The candidates are 9 crystals of space group P-4m2. The goal is a bulk modulus of 85 GPa, within 2 GPa. Each candidate is calculated separately with revPBE in SIESTA.

The following table lists the mean nearest-neighbour distance of each candidate. These values come from earlier calculations.

\begin{tabular}{lr}
\hline
candidate & mean nearest-neighbour distance (Å) \\
\hline
Ge3C & 2.221 \\
InAlN2 & 2.003 \\
GaBP2 & 2.142 \\
SiGe3 & 2.485 \\
Si2GeC & 2.101 \\
InBN2 & 1.806 \\
ScInN2 & 2.147 \\
Al2PN & 2.089 \\
InBP2 & 2.210 \\
\hline
\end{tabular}

In earlier results for crystals of space group P-4m2, the mean nearest-neighbour distance and the bulk modulus mostly move in opposite directions. Candidates with a larger mean nearest-neighbour distance are therefore expected to have a lower bulk modulus. This guides the choice. Al2PN is calculated first. It gives 110 GPa. The result lies above the target. The search moves to a larger mean nearest-neighbour distance. The next candidate is InBP2, with 2.210 Å. It yields 86 GPa. The sought crystal has been found. No further candidates are checked.